## Finding the biaxial strain in the (001) plane that gives C (diamond) a chosen maximum zone-centre phonon frequency without LO shift

We look for the biaxial strain in the (001) plane that brings the maximum zone-centre phonon frequency without LO shift of C (diamond) to 1284.16 cm⁻¹, within 3.00 cm⁻¹, using PBEsol calculations in ABINIT 10.8.3. Only the settings 0, +1.2, +2.4 and +3.6 % are available for runs.

The search starts at 0 %, which gives 1304.10 cm⁻¹.

An extreme setting was tried first, and its value is too high. The search therefore moves to the remaining side, starting with +1.2 %, which yields 1285.35 cm⁻¹. The result is close enough to 1284.16 cm⁻¹, and the search is complete after two runs.